At which strain along [100] under uniaxial stress does the uniaxial stress of Pb6Te2SeS3 (C2/m) come to 0.40 GPa, within 0.06 GPa? Calculations with PET-OMAD-S in UPET answer the question. Runs exist only at the following settings: -1.6, -0.8, +0.8 and +1.6 %.

The first run, at +1.6 %, gives 0.53 GPa. Because the value is too high and more stretching needs more tensile stress, the search chooses -0.8 % next. That run returns -0.25 GPa. The target lies between the results at -0.8 % and +1.6 %, so the next run goes to +0.8 %, between them. It gives 0.22 GPa. The search ends without a match. The target of 0.40 GPa lies between the results for the neighbouring settings +0.8 % and +1.6 %, yet both miss the tolerance. Of the two, +1.6 % comes closest with 0.53 GPa. Linear interpolation puts the target at roughly +1.26 %.